Screening crystals of space group C2/m by density

The task: find, among 11 crystals of space group C2/m, a crystal whose density is 4.53 g/cm³, within 0.20 g/cm³. Each candidate gets its own PBE calculation in VASP. We already know the mean atomic mass of every candidate, as the table shows.

| candidate | mean atomic mass (u) |
|---|---|
| Zr4Hf2C3N3 | 66.66 |
| ZrHf2SnS8 | 68.62 |
| GeSn3 | 107.19 |
| NaAg4I5 | 108.90 |
| NaLiTi2O4 | 23.71 |
| Ni3Sn4 | 92.99 |
| FeNi3 | 57.98 |
| YAl5N6 | 25.65 |
| HfTiSn2S8 | 60.02 |
| Sc3Al2N5 | 25.89 |
| Ba3Cd2Sb4 | 124.87 |

Earlier results on crystals of space group C2/m point to a trend: where the mean atomic mass is higher, the density is mostly higher. This trend guides the choice.

1. We begin the search with Ba3Cd2Sb4 and obtain 5.75 g/cm³.
2. The value is too high. Next comes GeSn3, whose mean atomic mass of 107.19 u is lower, and it gives 6.79 g/cm³.
3. GeSn3 goes the wrong way. The rule of thumb fails here, and other factors besides the mean atomic mass matter. We need a lower value, so we choose Zr4Hf2C3N3, with a lower mean atomic mass of 66.66 u. Its result is 8.89 g/cm³.
4. The value for Zr4Hf2C3N3 departs from the target, against expectation. We keep in mind that the mean atomic mass is only a guide, and go on. Since the value lies above the target, we move to a lower mean atomic mass and take YAl5N6, at 25.65 u. It yields 4.43 g/cm³.

YAl5N6 gives 4.43 g/cm³, which meets the target of 4.53 g/cm³.